Finding the biaxial strain in the (001) plane that gives Ba2NbFeO6 (P4/mmm) a desired volume per atom

At which biaxial strain in the (001) plane does the volume per atom of Ba2NbFeO6 (P4/mmm) come to 13.976 Å³, within 0.020 Å³? We settle this by calculations with PET-OMat-S in UPET. Calculations are available only at the following settings: -2, -1, 0 and +1 %.

We begin at +1 % and obtain 14.145 Å³.

The value so far is too high. Since stretching a crystal usually gives it more volume, the next setting to try is 0 %, which gives 13.985 Å³. This is within the tolerance, so 0 %, with 13.985 Å³, answers the question after two runs.